Which biaxial strain in the (0001) plane gives AuPd (R-3m) the volume per atom we want?

For AuPd (R-3m), which biaxial strain in the (0001) plane gives a volume per atom of 16.783 Å³, within 0.020 Å³? I find out by running PBE calculations in CP2K. I can only run the calculations at 0, +0.8, +1.6 and +2.4 %, so the answer must be picked from these settings.

The first calculation is at 0 %. It gives 16.632 Å³. The value so far is too low. Since stretching a crystal usually gives it more volume, I know which side to search on, and I try +1.6 % next. It gives 16.909 Å³.

A straight line through the last two runs reaches the target at about +0.87 %. The nearest setting available is +0.8 %, and it gives 16.770 Å³. That is within the tolerance, which ends the search.